Which of the 11 crystals of space group I-4m2 reaches a maximum zone-centre phonon frequency without LO shift of 373 cm⁻¹, within 30 cm⁻¹? To answer this, PBE calculations in VASP 6.6.1 are run for one candidate at a time.

Listed below is the volume per atom of every candidate, as obtained in earlier calculations.

```
candidate  volume per atom (Å³)
ZnHg4Te5                   35.3
HfSiO4                     11.5
Al2TlP3                    23.0
RbZn2AsS                   27.8
LaNbSi2O8                  12.1
HfNbSi2O8                  10.9
ScNbSi2O8                  10.6
YNbSi2O8                   11.3
NbAl2Ni                    14.8
MgCd4TeS4                  27.2
Al3Ga2As5                  23.6
```

Among crystals of space group I-4m2, a larger volume per atom has mostly gone with a lower maximum zone-centre phonon frequency without LO shift in earlier results. The choice of candidates follows this trend. For LaNbSi2O8, the first candidate, the maximum zone-centre phonon frequency without LO shift comes out as 1006 cm⁻¹. This is too high, so a crystal with a larger volume per atom is next: RbZn2AsS, with 27.8 Å³. It gives 315 cm⁻¹. From a linear estimate through the last two results, the target lies near a volume per atom of 26.5 Å³. The closest remaining candidate is MgCd4TeS4, at 27.2 Å³, which gives 324 cm⁻¹. This is too low, so a crystal with a smaller volume per atom is next: Al3Ga2As5, with 23.6 Å³. It gives 376 cm⁻¹. Thus the crystal being looked for is found after four runs.